Among 12 crystals that contain silver, one with a mean nearest-neighbour distance of 1.99 Å, within 0.04 Å, is sought. Each candidate gets its own PBE calculation in Quantum ESPRESSO. The table gives the mean atomic mass of each candidate, known in advance.

| candidate | structure | mean atomic mass (u) |
|---|---|---|
| Ni3Ag | Fm-3m | 71.0 |
| RbAgGeF6 | P3m1 | 42.2 |
| AgAuSn | I4/mmm | 141.2 |
| In2Ag3BiO6 | C2/m | 71.5 |
| LiAgF2 | I-42d | 38.2 |
| AgSn2 | fluorite | 115.1 |
| Cu5AgSn6 | R-3 | 94.8 |
| AgPb | CsCl type | 157.5 |
| TlAg2AsO4 | I-42m | 69.9 |
| Ag6MoSiO8 | R3 | 56.2 |
| Ag3Au | Cmmm | 130.1 |
| K4Ag2AsP | C2/m | 59.8 |

For crystals that contain silver, earlier calculations found a larger mean nearest-neighbour distance mostly where the mean atomic mass is higher. The next candidate is picked on that basis. First candidate: AgAuSn, with a mean nearest-neighbour distance of 2.82 Å. Since the value is too high, TlAg2AsO4 is tried next for its lower mean atomic mass of 69.9 u. It gives 2.05 Å. Following a straight line through the last two results, a mean atomic mass of about 64.3 u should fit. K4Ag2AsP, with 59.8 u, is the nearest remaining and gives 2.95 Å. For K4Ag2AsP the value moved away from the target, against the rule of thumb. The mean atomic mass alone does not decide, and the search continues. Since the value is too high, LiAgF2 is tried next for its lower mean atomic mass of 38.2 u. It gives 2.00 Å. The search ends here, with this crystal as the answer.